# Adjusting pressure to reach a target volume per atom in Al3BC (P6_3/mmc)

To find the pressure that gives Al3BC (P6_3/mmc) a volume per atom of 12.07 Å³ (within 0.01 Å³), we ran a series of PBEsol calculations in the unnamed plane-wave code. For this question, the choice is limited to -2, -1, 0, 0.3, 0.7, 1.5, 3, 5, 7.5 and 10 GPa, since those are the only settings at which runs are possible.

At 0 GPa, the result is 12.10 Å³. At this point the result is too high. It is known that pressure lowers the volume per atom. Following that, the next run uses 3 GPa, and the value there is 11.86 Å³. From a linear estimate through the last two points, the target should be reached at roughly 0.37 GPa. Running at the nearest setting, 0.3 GPa, gives 12.07 Å³. That result is close enough to the target, and the search ends.